**Pressure needed for the target maximum zone-centre phonon frequency without LO shift of YS (rock salt)**

At which pressure does the maximum zone-centre phonon frequency without LO shift of YS (rock salt) come to 297.5 cm⁻¹, within 0.4 cm⁻¹? We answer this with PET-OMAD-S calculations in UPET 0.3.1. The available settings are limited to 0, 0.5, 1 and 1.5 GPa.

Run 1 at 0 GPa gives 294.8 cm⁻¹. Since the first run, at an extreme setting, came out too low, settings on only one side are left. Next: 0.5 GPa, giving 297.5 cm⁻¹. The result meets the target of 297.5 cm⁻¹ within tolerance, and the search is complete.